**Adjusting the share of As replaced by P to set the lattice parameter a of AlBAsN (P-6m2)**

We seek the share of As replaced by P at which AlBAsN (P-6m2) has a lattice parameter a of 3.2563 Å, to within 0.0050 Å, and determine it with PBE+D3(BJ) calculations in VASP 6.6.1. Only a discrete set of settings can be examined here, namely 0, 25, 50, 75 and 100 %.

A first calculation at 100 % yields 3.1565 Å. The first run used a setting at one end of the available range, and its value came out too low. Only the settings on one side of it therefore remain, and the next is 75 %, which gives 3.1794 Å. This is closer, but not yet close enough. Going further in the same direction, to 50 %, we obtain 3.2028 Å. Continuing in the same direction to 25 %, since the last step fell short, we find 3.2277 Å. The direction was right but the distance too small. The next run, at 0 %, gives 3.2532 Å. That is within the tolerance, and the search stops here.

All runs discussed so far are collected in the following table, in the order in which they were carried out.

```
share replaced (%)   a (Å)
100                 3.1565
75                  3.1794
50                  3.2028
25                  3.2277
0                   3.2532
```